Matching a target shear modulus within crystals of space group P-1 that contain oxygen

We search 9 crystals of space group P-1 that contain oxygen for a shear modulus of 28.3 GPa, within 2.0 GPa, with one MACE-MPA-0+D3(BJ) calculation in MACE 0.3.16 per candidate. From earlier calculations, the candidates have the following formation energies.

| candidate | formation energy (eV/atom) |
|---|---|
| La4Sc3InO12 | −3.5352 |
| SiGeSn2O8 | −2.1057 |
| Na4Zn2GeSnO8 | −1.8441 |
| Ba2Sr2Zr3HfO12 | −3.5054 |
| In2Ge4O11 | −1.6758 |
| LiBH8O7 | −1.4449 |
| Na2ZnSnO4 | −1.8631 |
| Al2Ge4O11 | −2.2129 |
| Ga2Ge4O11 | −1.8502 |

Since earlier results for crystals of space group P-1 that contain oxygen show that a higher formation energy mostly goes with a lower shear modulus, the choice follows this trend.

1. First, Ba2Sr2Zr3HfO12 is calculated, giving 82.2 GPa.
2. This is too high, so a crystal with a higher formation energy follows: Al2Ge4O11 (−2.2129 eV/atom), which gives 29.4 GPa.

Al2Ge4O11 gives 29.4 GPa, which meets the target of 28.3 GPa after two runs.